### Search over biaxial strain in the (11-20) plane for a chosen band gap of ScAlCu2O4 (P-6m2)

The aim was to find the biaxial strain in the (11-20) plane at which the band gap of ScAlCu2O4 (P-6m2) reached 1.873 eV, within 0.020 eV. Calculations with PBEsol in Quantum ESPRESSO 7.5 were used. Runs were possible only at -1.5, 0, +1.5 and +3 %.

Run 1 was made at +1.5 % and gave 1.725 eV. The value was below the target. With a single run the direction was unknown, so a second run followed at −1.5 %, giving 2.008 eV. A linear estimate from the last two runs put the target near −0.1 %. The run at 0 %, the closest setting available, gave 1.880 eV. The tolerance was met at this point, and the search for 1.873 eV was complete.